Task: among 10 crystals of space group R3m, find one with a transverse speed of sound of 2.67 km/s, within 0.06 km/s. Method: PET-OMat-S. Program: UPET. One candidate per run.

Table: volume per atom for each candidate, from earlier calculations.

\begin{tabular}{lr}
\hline
candidate & volume per atom (Å³) \\
\hline
BeCd4Te4Se & 32.230 \\
AlCu3Ag & 13.815 \\
Sc4Al2InN7 & 10.860 \\
CaMnSeS & 21.692 \\
In2Ni3PBr & 17.186 \\
Y2ZnP2Br2 & 28.084 \\
Zn3Cd2Te2S3 & 26.199 \\
Ga5Sb2As2P & 25.663 \\
AlCoNi2 & 11.536 \\
LaZnFeO4 & 14.131 \\
\hline
\end{tabular}

The choice uses a trend seen before in crystals of space group R3m. Crystals of this kind with a larger volume per atom mostly have a lower transverse speed of sound.

Start with Y2ZnP2Br2. The run gives 1.70 km/s. This is too low. The next choice is CaMnSeS, whose volume per atom is smaller, at 21.692 Å³. It gives 2.70 km/s. It meets the target of 2.67 km/s within the tolerance. The search stops after two runs.